Candidates from a set of 15 crystals that contain tantalum are calculated in turn, with PBEsol in VASP 6.6.1, until one has a formation energy within 0.100 eV/atom of -2.832 eV/atom.

The mean nearest-neighbour distance of each candidate is known from earlier calculations and is listed below.

| candidate | mean nearest-neighbour distance (Å) |
|---|---|
| NaTa3O8 (Pmmn) | 1.90 |
| HfTaC2 (P4/nmm) | 2.22 |
| TaNbW2Te8 (Pm) | 2.75 |
| Y3Ta2Al3O14 (C2) | 1.86 |
| Ta2CuO6 (P-42_1m) | 1.92 |
| TaNbMo2As8 (Cm) | 2.57 |
| Ti2TaC2 (P6_3/mmc) | 2.10 |
| TaV2B6 (R-3m) | 1.93 |
| TaNbRu6 (P4/mmm) | 2.72 |
| LuTa2InO8 (P2) | 1.97 |
| Sr2HfTaO6 (P4/mmm) | 2.19 |
| Ti3Ta2CuRh4 (P4mm) | 2.68 |
| TiTaNb2N4 (P3m1) | 2.16 |
| TaSi2Ge3 (P3m1) | 2.42 |
| SrTaSe2 (P-6m2) | 2.71 |

Among crystals that contain tantalum, a larger mean nearest-neighbour distance has mostly gone with a higher formation energy in earlier results. The choice of candidates follows this.

The first candidate is TaNbRu6. Its formation energy comes out as -0.150 eV/atom. The value lies above the target. Next comes LuTa2InO8, which has a smaller mean nearest-neighbour distance, namely 1.97 Å, and gives -2.871 eV/atom. The target was -2.832 eV/atom. This crystal meets it within the tolerance, so the search stops here.